## Tuning the lattice parameter a of CuScO2 (R-3m) by share of Cu replaced by Ag

I searched for the share of Cu replaced by Ag that gave CuScO2 (R-3m) a lattice parameter a of 3.2233 Å within 0.0002 Å, calculating each setting with r2SCAN in VASP. I was limited to runs at 0, 25, 50, 75 and 100 %, so no intermediate settings were tried.

My first run was at 0 %. It gave 3.2237 Å. The result from the first run, made at an end setting, was too high. Because no setting existed past that end, the search could only continue in one direction, and 25 % gave 3.2227 Å. The search ended without a match. 3.2233 Å lay between the results for the neighbouring settings 0 % and 25 %, yet both missed it by more than the tolerance. I reported 0 %, which gave 3.2237 Å, as the closest. Linear interpolation between the two put the target at roughly 10 %.